Looking for the pressure that gives KAg2PS4 (I-42m) a minimum direct gap of 1.307 eV (within 0.020 eV). Using PBEsol+D3 in SIESTA. The available settings are 0, 2, 4 and 6 GPa. Nothing in between can be run.

At 4 GPa the value is 0.957 eV. Too low. Probe at 2 GPa to find the direction. It gives 1.114 eV. By a straight line through the last two points, the target lies at about -0.5 GPa. The run at 0 GPa, the closest setting available, gives 1.314 eV. This is within the tolerance of the target. The search ends.

Table of runs, in order:

| pressure (GPa) | minimum direct gap (eV) |
|---|---|
| 4 | 0.957 |
| 2 | 1.114 |
| 0 | 1.314 |